At which pressure does the volume per atom of Nb2ZnSe6 (P4_2/mnm) come to 22.351 Å³, to within 0.090 Å³? Calculations with MACE-MPA-0 in MACE 0.3.16 are used to find out. Permitted settings for the runs: 0, 2, 4, 6 and 8 GPa.

A first calculation at 2 GPa yields 23.087 Å³.

The last value is too high. Because pressure lowers the volume per atom, the search moves to 4 GPa. The result there is 22.526 Å³.

The target has not yet been reached in this direction, and 6 GPa is tried next. The result is 22.058 Å³.

No setting satisfies the tolerance. The neighbouring settings 4 GPa and 6 GPa bracket the target of 22.351 Å³, and of these 4 GPa comes closest, with 22.526 Å³. Interpolating linearly between them places 22.351 Å³ at about 4.7 GPa.

A complete list of the runs, in order of execution, follows.

| pressure (GPa) | volume per atom (Å³) |
|---|---|
| 2 | 23.087 |
| 4 | 22.526 |
| 6 | 22.058 |